We seek the pressure at which MgZnO2 (P3m1) has a maximum zone-centre phonon frequency without LO shift of 579.5 cm⁻¹, within 5.0 cm⁻¹. The answer comes from PBE calculations in VASP. The available settings are 0, 5, 10 and 15 GPa. No others can be used.

A first run at 0 GPa gives 516.0 cm⁻¹.

The search started from an extreme setting. That run gave a value that was too low. All remaining settings therefore lie on one side. The next choice was 10 GPa, which gave 580.2 cm⁻¹. This meets the target of 579.5 cm⁻¹ within the tolerance. The search ends after two runs.